Which of these 12 crystals of space group R3m has a mean nearest-neighbour distance of 2.644 Å, within 0.030 Å? We find out by calculating one candidate after another with PW91 in SIESTA.

The table lists the known mean atomic mass of each candidate.

| candidate | mean atomic mass (u) |
|---|---|
| Ga7Sb4P3 | 76 |
| Cd2SeS | 84 |
| GaAlP2 | 40 |
| LiGaO2 | 27 |
| In7Sb4P3 | 99 |
| HfCoSi2Ge2 | 73 |
| ZnCdSe2 | 84 |
| Hg2SeS | 128 |
| TiCoSi2Ge2 | 51 |
| ZrCoSi2Ge2 | 59 |
| ZnGeN2 | 42 |
| CdHg4S5 | 108 |

In earlier results for crystals of space group R3m, mean atomic mass and mean nearest-neighbour distance mostly rise together: a higher mean atomic mass, a larger mean nearest-neighbour distance. That tells us where to look. First candidate: Cd2SeS. Its mean nearest-neighbour distance comes out at 2.598 Å. Too low. So next a crystal with a higher mean atomic mass: CdHg4S5, whose mean atomic mass is 108 u. It gives 2.563 Å. The rule of thumb fails for CdHg4S5: its result moves away from the target. The mean atomic mass is not the whole story, and we keep going. Since that is too low, we pick a crystal with a higher mean atomic mass, namely Hg2SeS at 128 u. It gives 2.625 Å. That matches the target of 2.644 Å, so this crystal is the one, found after three runs.